## Reaching a chosen mean nearest-neighbour distance in CsKCr4As4 (C2/m) by adjusting pressure

The question here concerns CsKCr4As4 (C2/m): what pressure brings its mean nearest-neighbour distance to 2.556 Å, give or take 0.003 Å? Calculations with PET-OMat-S, carried out in UPET, provide the answer. Runs can be made at 0, 1, 2, 3 and 4 GPa, but not at values in between or beyond these.

The first run, at 2 GPa, gives 2.574 Å.

The result up to this point is too high. It is known that pressure usually brings the atoms closer together, so the setting has to be shifted accordingly, and with 4 GPa the calculation gives 2.557 Å.

This meets the target of 2.556 Å within the tolerance, and so the search is finished.